Finding the biaxial strain in the (001) plane at which TiO2 (Pbcn) reaches a target mean nearest-neighbour distance

We want a mean nearest-neighbour distance of 1.9017 Å for TiO2 (Pbcn), within 0.0007 Å. The setting to change is the biaxial strain in the (001) plane. All runs are Buckingham calculations in LAMMPS. Only a fixed set of settings can be used. These are -1.5, -1, -0.5 and 0 %.

We start at 0 %. The result is 1.9144 Å. From physics we know that stretching a crystal usually moves its atoms apart. The current value is too high, so we move to -1 %. The result is 1.9058 Å. A linear estimate puts the target at about -1.48 %. We choose the nearest setting, -1.5 %. The run gives 1.9014 Å. That is close enough. -1.5 % gives 1.9014 Å, which matches the target of 1.9017 Å.